We ask at which biaxial strain in the (0001) plane the mean nearest-neighbour distance of Al2O3 (R-3c) reaches 1.827 Å, within 0.001 Å, and answer with LDA calculations in CP2K. Runs are available at -2.25, -1.5, -0.75 and 0 % and at no other setting, so the answer must be one of these.

A first calculation at −2.25 % gives 1.819 Å. The value so far is too low. Since stretching a crystal usually moves its atoms apart, we move to −0.75 %, which gives 1.836 Å. A straight line through the last two runs reaches the target at about −1.54 %. The nearest available setting is −1.5 %, which gives 1.827 Å. With this value inside the tolerance, the search is complete after three runs.

The table below lists every run described above, in the order in which we made them.

```
strain (%)  mean nearest-neighbour distance (Å)
−2.25                                     1.819
−0.75                                     1.836
−1.5                                      1.827
```